### Which strain along [0001] under uniaxial stress gives ThSi (P6_3/mmc) the required transverse strain

The task is to find the strain along [0001] under uniaxial stress at which the transverse strain of ThSi (P6_3/mmc) reaches -0.39 %, within 0.04 %. PET-OMat-S calculations in UPET provide the answer. We can run calculations only at -3, -1.5, +1.5 and +3 %.

The search begins at -3 %, which gives 0.47 %. The current result is too high, and a crystal that is stretched in one direction usually shrinks across it. The search therefore tries +1.5 % next and obtains -0.18 %. A straight line through the last two runs reaches the target at about +3.0 %. The nearest available setting is +3 %, which gives -0.36 %. This lies within the tolerance around the target of -0.39 %, so the search stops after three runs.